**The transverse speed of sound of crystals of space group C2/m that contain tin: looking for a match**

The task is to find, among 10 crystals of space group C2/m that contain tin, a crystal with a transverse speed of sound of 2.843 km/s give or take 0.060 km/s. We work through the candidates one by one, using PBEsol in the unnamed code.

The table below lists the mean atomic mass of each candidate, which is already known.

| candidate | mean atomic mass (u) |
|---|---|
| Sr4TiSnO8 | 46.07 |
| Ce3SnO8 | 55.59 |
| Sn5PbTe6 | 130.53 |
| GeSn5Se6 | 95.00 |
| SiSn | 73.40 |
| Sc2Sn2O7 | 39.94 |
| CdSn5Se6 | 98.32 |
| Al4SnO8 | 27.28 |
| HgSn5Se6 | 105.66 |
| Co2NiCuSn4 | 89.37 |

Among crystals of space group C2/m that contain tin, a higher mean atomic mass usually goes with a lower transverse speed of sound, according to earlier results. This helps us decide which candidate to try next. First up is GeSn5Se6. Its transverse speed of sound is 2.308 km/s. The result is below the target. We therefore move to a lower mean atomic mass and try SiSn (73.40 u), which gives 2.881 km/s. So this crystal is the one we were searching for, and we can stop here.